Which of 10 crystals of space group Cm has a minimum direct gap of 1.032 eV, within 0.050 eV? To find out, we calculate the minimum direct gap with WC in SIESTA 5.4.2, one candidate at a time. Keep in mind that a different method, PBE, was used to relax the crystal structures before these calculations were done.

The table below gives the known mean atomic mass of each candidate.

\begin{tabular}{lr}
\hline
candidate & mean atomic mass (u) \\
\hline
AlGaInP3 & 50.74 \\
Sc2Ge2Te5 & 97.02 \\
Sc2In3BN6 & 44.10 \\
Ga6AsP5 & 54.01 \\
Si2SnC3 & 35.15 \\
Al2Ga2AsP3 & 45.16 \\
Al3GaO6 & 24.67 \\
YSc3In2N6 & 44.79 \\
Sc2Ga3BN6 & 32.83 \\
Mg2InAgSe4 & 73.40 \\
\hline
\end{tabular}

For crystals of space group Cm, earlier results show that the mean atomic mass and the minimum direct gap mostly move in opposite directions, so that a higher mean atomic mass goes with a smaller minimum direct gap. We used this trend to pick the next candidate.

1. Our first choice is Sc2Ga3BN6, with a calculated minimum direct gap of 2.113 eV.
2. The result is above the target. Following the rule of thumb, we turn to a higher mean atomic mass and try Ga6AsP5 (54.01 u), which gives 1.016 eV.

That matches the target of 1.032 eV, and so this crystal is the one sought. The search took two runs in total.